Which of 15 films with (110) faces that contain chlorine has an ionisation energy of 6.4 eV, within 0.1 eV? I calculate the ionisation energy one candidate at a time with HSE06@PBE in GPAW 26.7.0. The crystal structures were relaxed beforehand with PBEsol. The table below lists the band gap of every candidate, taken from earlier calculations.

```
candidate	crystal structure	film	band gap (eV)
Li3Al3Cl2F10(110)	–	9 Å, Cl at the surface	6.8
LiCl(110)	rock salt	5.4 Å	5.9
RbKCl2(110)	–	9 Å, Rb at the surface	5.6
NaAgCl2(110)	P4/mmm	11.0 Å	3.0
CsSrCl3(110)	Cmcm	8.3 Å	6.1
Cs2HfCl6(110)	Fm-3m	10.9 Å	5.7
LiAgCl2(110)	–	7 Å, Ag at the surface	3.5
CsCl(110)	CsCl type	5.8 Å	5.6
AgCl(110)	rock salt	21.2 Å	2.4
CsKCl2(110)	–	9 Å, Cs at the surface	5.1
Cs2SnCl6(110)	Fm-3m	3.7 Å	4.5
NaCl(110)	rock salt	15.8 Å	5.7
RbK2Cl3(110)	I4/mmm	6.3 Å	6.1
RbCl(110)	CsCl type	13.7 Å	5.6
Rb4HCl3(110)	P4/mmm	16.1 Å	3.8
```

Within films with (110) faces that contain chlorine, earlier results link a larger band gap to a higher ionisation energy in most cases. I let this steer the search. The first candidate is Rb4HCl3(110), and its ionisation energy comes out as 4.6 eV. Below the target, so the next candidate should have a larger band gap. LiCl(110), at 5.9 eV, gives 7.3 eV. From a straight line through the two latest results, the target lies near a band gap of 5.2 eV. CsKCl2(110), with 5.1 eV, is closest and gives 5.8 eV. That is too low, so I turn to a crystal with a larger band gap: Cs2HfCl6(110), at 5.7 eV. It gives 8.1 eV. That is too high, so I turn to a crystal with a smaller band gap: CsCl(110), at 5.6 eV. It gives 6.5 eV. That puts it within the tolerance of the target, so this is the crystal sought, found after five runs.